Out of 11 arsenic-doped crystals that contain sulfur, the goal is one with a change in volume per atom of 4.20 %, within 0.08 %. Candidates are calculated one after another with PBE in VASP.

Here are the distances to the site's neighbours of the candidates, taken from calculations done before:

| candidate | crystal structure | defect | mean distance to neighbours (Å) |
|---|---|---|---|
| Mg2Zn4SeS5 | P3m1 | As-doped, cell of 36 atoms | 2.54 |
| Ag4SeS | Amm2 | As-doped, cell of 24 atoms | 2.57 |
| Cd4SeS3 | Amm2 | As-doped, cell of 32 atoms | 2.62 |
| Ba2SnS4 | P2_1/c | As-doped, cell of 28 atoms | 2.61 |
| MgZn2SeS2 | P3m1 | As-doped, +1.5% biaxial strain in the (0001) plane, cell of 24 atoms | 2.46 |
| Cd2SeS | P3m1 | As-doped, cell of 36 atoms | 2.62 |
| MgZn4Se4S | R3m | As-doped, cell of 30 atoms | 2.52 |
| Ti2CS | P6_3/mmc | As-doped, cell of 32 atoms | 2.41 |
| NbSnS2 | P6_3/mmc | As-doped, cell of 32 atoms | 2.71 |
| CdS | I-4m2 | As-doped, −0.5% biaxial strain in the (001) plane, cell of 32 atoms | 2.61 |
| Cd3SeS2 | P3m1 | As-doped, cell of 36 atoms | 2.61 |

Earlier results for arsenic-doped crystals that contain sulfur show that those with a larger distance to the site's neighbours mostly have a smaller change in volume per atom. That is a useful guide when choosing the next candidate.

1. The first candidate is As-doped Ag4SeS, and its change in volume per atom comes out at 1.73 %.
2. To bring the value up, the next candidate needs a smaller distance to the site's neighbours. That is As-doped Ti2CS, with 2.41 Å, which gives 4.21 %.

So this crystal is the one, found after two runs.